**Search over strain along [0001] under uniaxial stress for a set volume per atom in CdS (P6_3mc)**

At what strain along [0001] under uniaxial stress does the volume per atom of CdS (P6_3mc) reach 24.475 Å³, within 0.010 Å³? Calculations with PBEsol in GPAW answer this. Calculations can be run at -1.5, -0.75, 0, +0.75 and +1.5 % and at no other settings.

The search starts at 0 %. The result there is 24.606 Å³.

The value so far is too high. It is known that stretching a crystal usually gives it more volume. The next setting is therefore -1.5 %. It gives 24.469 Å³. The result meets the target within the tolerance. No further runs are needed.